Which of the crystals that contain sulfur reaches the wanted band gap

Using the unnamed code with r2SCAN+rVV10, the workflow calculates the band gap of 12 crystals that contain sulfur one by one until it finds a value of 1.5 eV, within 0.1 eV.

Each candidate's mean atomic mass is already known and serves as a guide. The values are listed below.

```
candidate            mean atomic mass (u)
WS2 (2H-MoS2 type)                   82.7
WS2 (P6_3/mmc)                       82.7
Li2S (antifluorite)                  15.3
MgS (zinc blende)                    28.2
CdS (P6_3mc)                         72.2
SiS2 (Ibam)                          30.7
Hf2S (P6_3/mmc)                     129.7
PbS (Pnma)                          119.6
BaS3 (P-42_1m)                       58.4
TeS2 (CdI2 type)                     63.9
Rb2S (antifluorite)                  67.7
SiS2 (I-42d)                         30.7
```

The choice is guided by earlier results for crystals that contain sulfur, where the band gap is mostly smaller when the mean atomic mass is higher.

The first candidate is Li2S, whose band gap comes out as 3.8 eV. This is too high, so the next candidate should have a higher mean atomic mass. The choice is CdS, whose mean atomic mass is 72.2 u, and it gives 1.6 eV. With this value the crystal meets the requirement, and no further candidates need to be calculated.